### Locating the biaxial strain in the (001) plane that yields a desired in-plane stress for AlGaO3 (Pmn2_1)

For AlGaO3 (Pmn2_1), we vary the biaxial strain in the (001) plane until the in-plane stress matches -0.75 GPa to within 0.10 GPa, calculated with PBEsol in VASP. No setting other than -1, -0.5, +0.5 and +1 % can be sampled.

At +0.5 %, the initial calculation yields 0.70 GPa. The value obtained so far is too high. It is known that more stretching needs more tensile stress, so the search moves to -1 % and obtains -1.42 GPa. Drawing a straight line through the last two results points to about -0.53 %. The run at -0.5 %, closest to this, gives -0.73 GPa. The result is close enough to the target of -0.75 GPa, so no further runs are needed.

The table below summarizes every run in chronological order.

```
strain (%)  in-plane stress (GPa)
0.5                          0.70
-1                          -1.42
-0.5                        -0.73
```